### Looking through crystals of space group Pm for the right bulk modulus

Here is the search for a bulk modulus of 154 GPa, within 8 GPa, among 14 crystals of space group Pm. Each candidate was calculated in turn with MACE-MPA-0 in MACE.

From calculations done before, the volume per atom of each candidate is as follows:

\begin{tabular}{lr}
\hline
candidate & volume per atom (Å³) \\
\hline
Mg2In2HgSn & 24.6 \\
InB3Sb2P2 & 18.4 \\
HfPt7Si8 & 15.7 \\
NbSi2GeO8 & 9.6 \\
TaNbV2O10 & 13.6 \\
Mg3ZnCd2O6 & 13.7 \\
Mg2ZnCdTe4 & 34.0 \\
MgZn2SnO4 & 14.1 \\
CoCuSiGe & 13.3 \\
MgZnCd2S3O & 22.0 \\
Y2Tl2S3O & 25.1 \\
HfSiGe2O8 & 9.9 \\
Ta4CoNi3Si4 & 13.3 \\
Al2Ga2Sb3As & 28.3 \\
\hline
\end{tabular}

The guide here was a trend from earlier results for crystals of space group Pm, in which a larger volume per atom mostly comes with a lower bulk modulus.

HfSiGe2O8 came first and gave 217 GPa. Too high, so I picked HfPt7Si8, whose volume per atom of 15.7 Å³ is larger. Its result was 171 GPa. Going by a straight line through the last two results, a volume per atom of about 17.8 Å³ should hit the target. That made InB3Sb2P2, with 18.4 Å³, the next choice, and it gave 59 GPa. Unfortunately, the search ended without finding it. What the results and the search rule point to is a volume per atom between 15.7 Å³ and 18.4 Å³, and there is no untested candidate left in that range. The closest value was that of HfPt7Si8, at 171 GPa.